**Matching a wanted maximum zone-centre phonon frequency without LO shift among crystals that contain calcium**

There are 13 crystals that contain calcium to choose from. We want one with a maximum zone-centre phonon frequency without LO shift of 841.44 cm⁻¹, give or take 20.00 cm⁻¹. Each candidate is calculated in turn with MACE-MPA-0 in MACE. Earlier calculations supply one number per candidate: its volume per atom. The table gives these numbers.

| candidate | volume per atom (Å³) |
|---|---|
| K3Ca2Cl7 (I4/mmm) | 32.407 |
| CaMg4Zr (P-6m2) | 25.264 |
| CaEu (WC type) | 42.823 |
| CaGeCO (P3m1) | 17.007 |
| Ca2NiWO6 (I4/m) | 12.101 |
| Ba2CaTi3O9 (Cmm2) | 13.121 |
| CaMgNb2P4 (P4/mmm) | 18.255 |
| Ca3SiO (Pm-3m) | 21.659 |
| CaNb2PbO6 (Amm2) | 13.382 |
| CaTiSnPbO6 (F-43m) | 12.920 |
| SrCaHf2O6 (Amm2) | 14.167 |
| CaTiTeO2 (P4/mmm) | 18.267 |
| CaPbSb4O12 (P-31m) | 14.562 |

A rule of thumb guides the next pick. In earlier results for crystals that contain calcium, those with a larger volume per atom mostly have a lower maximum zone-centre phonon frequency without LO shift. We start with K3Ca2Cl7. The result is 285.29 cm⁻¹. That is too low. So the next crystal should have a smaller volume per atom. We pick Ca2NiWO6, with 12.101 Å³. It gives 832.10 cm⁻¹. This crystal is the one that was sought, and the search stops.